**Target density of In4SbPN2 (Cm) and the corresponding biaxial strain in the (001) plane**

This memo sets out a search for the biaxial strain in the (001) plane giving In4SbPN2 (Cm) a density of 5.990 g/cm³ within 0.007 g/cm³, using PBEsol calculations in the unnamed code. For this study, calculations are possible at -1, 0, +1 and +2 % and at no other setting.

We began at 0 %, which gives 6.084 g/cm³.

Because stretching a crystal usually lowers its density, a value that is too high points towards +2 %. That setting is run next and yields 5.991 g/cm³.

That lies within tolerance, and no further runs are needed.